**Maximum zone-centre phonon frequency without LO shift of SnO2 (rutile) and the strain along [100] under uniaxial stress required for a given value**

Which strain along [100] under uniaxial stress gives SnO2 (rutile) a maximum zone-centre phonon frequency without LO shift of 740.5 cm⁻¹, to a tolerance of 0.5 cm⁻¹? Runs with PBEsol in GPAW settle the question. Only the settings -1.5, -0.75, 0, +0.75 and +1.5 % may be used for the runs.

The first calculation, at 0 %, yields 736.7 cm⁻¹. The result lies below the target. To learn which way to go, a second calculation is made at +1.5 %, giving 731.3 cm⁻¹. Linear estimation from the last two runs suggests -1.06 %. Taking the nearest available setting, -0.75 %, one obtains 738.9 cm⁻¹. A straight line through the last two runs reaches the target at about -1.22 %. The nearest available setting, -1.5 %, gives 740.5 cm⁻¹. This falls within the tolerance of the target, so the search ends.